For Si3SnO8 (P2/m), the strain along [001] under uniaxial stress giving an effective hole mass of 1.437 mₑ (within 0.005 mₑ) is determined by a series of vdW-DF runs in SIESTA 5.4.2. All calculations were performed on structures relaxed with PBEsol. Calculations are available for -1.5, -0.75, 0, +0.75 and +1.5 % only.

Starting at 0 %, a value of 1.403 mₑ is obtained. With the value too low and only one run available, the direction is unknown. A second run is therefore made at +0.75 %, giving 1.438 mₑ. This is within the tolerance, and the search is ended.